Calculations with SIESTA at the RPBE level are applied to 14 crystals of the WC type, one at a time, to find a crystal whose density of states near the Fermi level is 0.993 states/eV per atom within 0.040 states/eV per atom. As a starting point, the mean nearest-neighbour distance of every candidate is available from earlier calculations, and these values are given in the following table.

```
candidate  mean nearest-neighbour distance (Å)
WP                                        2.48
AgIr                                      2.77
CoAg                                      2.76
TaP                                       2.55
InAg                                      3.06
HfN                                       2.32
NbN                                       2.25
WC                                        2.22
MoC                                       2.21
SiC                                       2.11
AgRu                                      2.78
MoP                                       2.47
AlCu                                      2.63
TaN                                       2.25
```

For crystals of the WC type, earlier results show that the mean nearest-neighbour distance and the density of states near the Fermi level mostly rise together, with a larger mean nearest-neighbour distance usually coinciding with a higher density of states near the Fermi level, and the search made use of this. The first calculation, for MoC, returns 0.220 states/eV per atom. The value lies below the target, which points to a candidate whose mean nearest-neighbour distance is larger. For AgIr, with 2.77 Å, the result is 1.217 states/eV per atom. Drawing a straight line through the two most recent results places the target at a mean nearest-neighbour distance of roughly 2.64 Å, which leads to AlCu (2.63 Å) and a result of 0.233 states/eV per atom. Joining the last two results by a straight line suggests a mean nearest-neighbour distance near 2.74 Å. The nearest remaining candidate is CoAg, with 2.76 Å, for which the result is 0.979 states/eV per atom. This crystal is therefore the one that was sought, and the search ended there.